Search of crystals that contain magnesium for a given effective electron mass

Search across 12 crystals that contain magnesium. Target effective electron mass: 0.42 mₑ ± 0.01 mₑ. Each candidate is run with r2SCAN in VASP 6.6.1. For each candidate, band gap is already known from earlier calculations:

```
candidate,structure,band gap (eV)
Mg4HfSnO8,P2/m,4.3
Mg3Zn2HgSe2S4,Cm,1.8
MgSnO3,R32,3.1
Ca3MgSe4,Pm-3m,1.8
KMgScN2,P-4m2,1.9
MgCd2TeS2,Cc,1.8
Mg2CdSe2S,Imm2,2.6
MgZnGe2O6,C2/c,3.1
K4MgAsP,R3m,0.8
MgAlInO4,Imma,3.4
Mg2CdHg3Te6,C2,0.7
Mg3Zn2Cd3Se8,Pm,1.8
```

Earlier results on crystals that contain magnesium show a trend: where band gap is larger, effective electron mass is mostly larger. Candidates are chosen with this in mind.

1. Starting with Mg3Zn2HgSe2S4, the effective electron mass comes out as 0.21 mₑ.
2. This lies below the target. A crystal with a larger band gap is tried next: Mg4HfSnO8, at 4.3 eV. The result is 0.43 mₑ.

Match found after two runs: this is the crystal that was sought.